Finding the pressure that gives ScTa2GaO8 (Imm2) a set mean nearest-neighbour distance

The aim is to find the pressure that gives ScTa2GaO8 (Imm2) a mean nearest-neighbour distance of 1.973 Å, to within 0.001 Å. We run calculations with PET-OMat-S in UPET to find it. Only the following settings are possible for the runs: 0, 2.5, 5, 7.5 and 10 GPa.

The first run is at 0 GPa. It gives 1.986 Å. The value so far is too high. We know that pressure usually brings the atoms closer together. So the next run used 5 GPa. It gave 1.973 Å. This is within the tolerance of the target, so the search ends.